### Searching over the thickness of a film with (11-20) faces for a wanted ionisation energy of AlInSbP (R3m)

At which thickness of a film with (11-20) faces does the ionisation energy of AlInSbP (R3m) reach 5.118 eV, within 0.005 eV? We answer this with calculations using revTPSS in VASP 6.6.1. The crystal structures were relaxed beforehand with r2SCAN. Settings in between cannot be run. The allowed settings are 4.3, 6.4, 8.5 and 10.7 Å.

At 10.7 Å, the first run gives 5.049 eV.

The first run used the setting at one end of the range, and its result was too low. Only settings on one side of it are left. The next run uses 8.5 Å. It gives 5.120 eV.

This value is close enough to the target. No further runs are needed.